A density of states near the Fermi level of 0.65 states/eV per atom, within 0.01 states/eV per atom, is to be found among 9 films that contain titanium. Calculations with PBEsol in Quantum ESPRESSO are carried out for one candidate at a time. The table below lists the mean nearest-neighbour distance of the candidates, as obtained in earlier calculations.

| candidate | crystal structure | film | mean nearest-neighbour distance (Å) |
|---|---|---|---|
| TiNbAlC(10-10) | P-3m1 | 10.6 Å | 2.269 |
| Ti2NbN3(10-10) | P-3m1 | 10.4 Å | 2.022 |
| TiNbC2(11-20) | R-3m | 7.7 Å | 2.107 |
| Ti2NbW3C6(010) | C2/m | 9.2 Å | 2.102 |
| TiW3(010) | Cmmm | 4.5 Å | 2.572 |
| ZrTi3B2C2(100) | – | 9 Å, Zr at the surface | 2.016 |
| TiVO4(100) | P-42_1m | 4.6 Å | 1.793 |
| TiPdSi2(100) | Pmn2_1 | 5.9 Å | 2.487 |
| TiAlRu2(110) | P4/mmm | 8.5 Å | 2.560 |

Earlier results for films that contain titanium show that those with a larger mean nearest-neighbour distance mostly have a higher density of states near the Fermi level. This is used to guide the choice of candidates.

The first candidate is TiAlRu2(110), for which a density of states near the Fermi level of 0.69 states/eV per atom is obtained. The value is too high. The next candidate is therefore TiPdSi2(100), whose mean nearest-neighbour distance is smaller, at 2.487 Å, and for which 0.65 states/eV per atom is obtained. This crystal is therefore the one that was sought, and the search ends.